At which biaxial strain in the (010) plane does the mean nearest-neighbour distance of CoNi3Si8 (Cmmm) reach 2.3036 Å, within 0.0008 Å? This section answers the question with r2SCAN calculations in VASP 6.6.1. The runs can only be made at the following settings: 0, +0.75, +1.5 and +2.25 %.

As a starting point, we take 0 %. The result is 2.2983 Å.

At this point the value is too low. It is known that stretching a crystal usually moves its atoms apart, so the search moves to +1.5 %. The result there is 2.3088 Å.

From the last two runs, a linear estimate gives about +0.76 %. The run at +0.75 %, the nearest setting available, yields 2.3034 Å.

This is within the tolerance, so the search ends after three runs.